We ask at which biaxial strain in its plane the band gap of BiSbTe3 (single layer) reaches 0.609 eV, within 0.030 eV, and answer with PBEsol+D3 calculations in PySCF 2.15.1. The crystal structures stem from an earlier PBEsol relaxation. Runs are available at -3, -1.5, 0, +1.5 and +3 % and at no other setting.

A first calculation at +3 % gives 0.466 eV.
With the first run at an end setting already too low, the search continues in the one direction left open. It tries 0 % and obtains 0.744 eV.
A straight line through the last two runs reaches the target at about +1.5 %. The nearest available setting, +1.5 %, gives 0.596 eV.
The value is close enough to the target, so the search concludes after three runs.